The aim of this search is to find which of 8 films that contain gallium has an ionisation energy of 7.4 eV, within 0.1 eV. The ionisation energy is calculated with PBE0@PBE in GPAW 26.7.0 for one candidate at a time. The crystal structures were not relaxed with the method used for the properties but, in a preceding step, with LDA.

For each candidate, the band gap is already known from earlier calculations. These values are listed below.

| candidate | crystal structure | film | band gap (eV) |
|---|---|---|---|
| Ga3AlAs4(010) | Cm | 9.9 Å | 2.56 |
| AlGaSbAs(11-20) | R3m | 8.3 Å | 1.99 |
| AlGaO3(001) | C2/m | 11.0 Å | 4.18 |
| Ga2S3(010) | Cc | 6.3 Å | 3.78 |
| Al3GaSbAs3(010) | Cm | 4.1 Å | 2.99 |
| Ga2InAs3(100) | Imm2 | 6.1 Å | 1.51 |
| GaN(110) | zinc blende | 11.0 Å | 3.61 |
| GaSb(110) | zinc blende | 8.6 Å | 1.77 |

Among films that contain gallium, earlier results show that those with a larger band gap mostly also have a higher ionisation energy. This trend guided the choice of candidates.

1. As a starting point, GaSb(110) is calculated, giving an ionisation energy of 5.1 eV.
2. The value falls short of the target, and the search therefore moves to a larger band gap. For GaN(110), with a band gap of 3.61 eV, the result is 6.9 eV.
3. By a linear estimate from the last two runs, the target lies at a band gap of about 4.12 eV. The calculation for the nearest remaining candidate, AlGaO3(001) with 4.18 eV, gives 8.6 eV.
4. A straight line through the last two results puts the target at a band gap of about 3.78 eV. Of the remaining candidates, Ga2S3(010) comes nearest, with 3.78 eV, and it gives 7.5 eV.

With this result the search is complete: this crystal is the one that was looked for, and it took four runs to find it.